The question addressed here is at which strain along [001] under uniaxial stress the birefringence of SiGeO4 (P-42_1m) reaches 0.0744, within 0.0007, and it is answered by PBEsol calculations in VASP. Calculations are available only at 0, +0.5, +1 and +1.5 %, so the answer can be given only in terms of these settings.

The first setting tried is 0 %, which gives 0.0696.

The opening run used a setting at the limit of the range, and its value turned out to be too low. This left only one side of the range open, so the search moved on to +0.5 %, where the value was 0.0729.

The change went the right way without going far enough, so a run further along, at +1 %, follows. It gives 0.0763.

The search ends without a setting that meets the tolerance. The target of 0.0744 lies between the results at the neighbouring settings +0.5 % and +1 %, yet neither comes close enough, the nearer being +0.5 % with 0.0729. A straight line between the two results would reach the target at about +0.72 %.